Calculations with HSE06 in VASP 6.6.1 are used to find at which thickness of a film with (10-10) faces the electron affinity of Li3P (P6_3/mmc) comes to 3.04 eV, within 0.07 eV. The crystal structures were relaxed beforehand with PBEsol. Calculations can be done at 3.6, 7.3, 10.9 and 14.6 Å only.

At 10.9 Å, the first run gives 3.23 eV.
The value is above the target. To find the direction, we run at 3.6 Å and get 2.00 eV.
Between 3.6 Å and 10.9 Å the result crosses the target. At 7.3 Å it is 3.05 eV.
That is close enough to 3.04 eV. No further runs are needed.

All runs described above are listed here in order.

```
thickness (Å)  electron affinity (eV)
10.9                             3.23
3.6                              2.00
7.3                              3.05
```